### The substitution energy of indium-doped crystals that contain silicon and the search for a target value

A substitution energy of 0.91 eV is wanted, within 0.20 eV. The candidates are 13 indium-doped crystals that contain silicon. Each is calculated in turn, with PBE in VASP.

Values of distance to the site's neighbours from earlier calculations are available for all candidates. They are shown here.

```
candidate   crystal structure                                                                defect  mean distance to neighbours (Å)
NiSi2                fluorite                                            In-doped, cell of 24 atoms                            2.493
SiC                     I-4m2   In-doped, +0.5% biaxial strain in the (001) plane, cell of 32 atoms                            2.149
Si3Ge                     R3m  In-doped, +1.5% biaxial strain in the (0001) plane, cell of 28 atoms                            2.596
SiSnC2                    R3m                                            In-doped, cell of 28 atoms                            2.260
SiGeSn                   P3m1                                            In-doped, cell of 24 atoms                            2.726
HfSiO4               I4_1/amd                                            In-doped, cell of 36 atoms                            2.280
Si5Ge                    P3m1                                            In-doped, cell of 36 atoms                            2.549
Li2ZnSi3                 P3m1                                            In-doped, cell of 24 atoms                            2.728
Zn3Si2GeN6               P31m                                            In-doped, cell of 36 atoms                            2.163
Si4Ge5Sn2C                 Cm                                            In-doped, cell of 24 atoms                            2.257
SiGe3Sn2                 P3m1                                            In-doped, cell of 24 atoms                            2.675
Si3GeO8                  Cmmm                                            In-doped, cell of 24 atoms                            2.075
VCo2Si6                 P-3m1                                            In-doped, cell of 36 atoms                            2.684
```

For indium-doped crystals that contain silicon, earlier results indicate that a larger distance to the site's neighbours mostly goes with a lower substitution energy. The candidates are chosen with this in mind.

For In-doped Si3GeO8, taken first, a substitution energy of 6.24 eV is found. This is too high. So a crystal with a larger distance to the site's neighbours is taken next: In-doped Si5Ge, with 2.549 Å. It gives 1.17 eV. A straight line through the last two results puts the target at a distance to the site's neighbours of about 2.573 Å. Of the crystals left, In-doped Si3Ge comes nearest, with 2.596 Å. It gives 1.10 eV. The target of 0.91 eV is met by this crystal. The search stops here.